Among 14 crystals of space group F-43m that contain nickel, one with a volume per atom of 12.17 Å³, within 0.30 Å³, was sought. The volume per atom was calculated for one candidate at a time with Quantum ESPRESSO at the PBEsol level.

The table below gives the previously known mean atomic mass of each candidate.

```
candidate,mean atomic mass (u)
MnNiRhGe,72.3
TiNi4SiO8,31.3
CsLiNiF6,34.7
MnNiRhSi,61.2
Ni4SiGeO8,33.1
NiCu2Sn,76.1
BaSrNiAsO6,45.5
TaAlNiAg,93.6
TiNi4SnO8,37.8
TiNbNi4,62.6
CsKNiF6,38.3
TiNi4PbO8,44.1
Ni2CuSn,74.9
TiNi4GeO8,34.5
```

Among crystals of space group F-43m that contain nickel, a higher mean atomic mass has mostly been found together with a larger volume per atom in earlier results. The choice of the next candidate is guided by this.

1. The search was started with MnNiRhGe. Its volume per atom was found to be 12.70 Å³.
2. A result above the target was obtained, so TiNbNi4 was selected, having a lower mean atomic mass of 62.6 u. The calculation gave 12.29 Å³.

This crystal is therefore the one that was sought, and the search is ended.